# Screening crystals that contain dysprosium for a chosen shear modulus

The task: find, among 10 crystals that contain dysprosium, a crystal whose shear modulus is 27.4 GPa within 0.7 GPa. We run PET-OMat-S in UPET 0.3.1, one candidate at a time.

We already have the volume per atom for all candidates from earlier calculations. Here they are.

```
candidate              volume per atom (Å³)
DyFeCo4 (P-6m2)                       13.86
DyLuIr6B4 (P6/mmm)                    13.45
CeDyFe2Si2 (P4mm)                     17.83
DyZrHf2 (Pmm2)                        24.37
DyLuZn17 (R3m)                        15.97
DyPtBi (half-Heusler)                 25.51
DyFePt4 (P-6m2)                       17.85
RbKDy2S4 (C2/m)                       26.97
DyCo2GeSn (I4mm)                      17.67
DyFePd4 (P-6m2)                       17.70
```

Among crystals that contain dysprosium, a larger volume per atom has mostly gone with a lower shear modulus in earlier results. That guides which candidate we try. For DyZrHf2, the first candidate, the shear modulus is 52.7 GPa. That is too high, so the next pick has a larger volume per atom: RbKDy2S4, at 26.97 Å³. It gives 27.1 GPa. So this crystal is the one we were looking for.